Goal: find the strain along [001] under uniaxial stress at which the volume per atom of Ag2O3 (Fdd2) reaches 12.65 Å³, within 0.01 Å³. Calculations with PET-OMat-S+D3(BJ) in UPET 0.3.1 answer this. Calculations are available at 0, +0.8, +1.6 and +2.4 % and at no other settings.

A first calculation at +0.8 % yields 12.57 Å³.

Current result too low, and stretching a crystal usually gives it more volume, so the search moves to +1.6 %. Result: 12.61 Å³.

A straight line through the last two runs reaches the target at about +2.40 %. The nearest available setting is +2.4 %, which gives 12.65 Å³.

This is within the tolerance, so the search ends.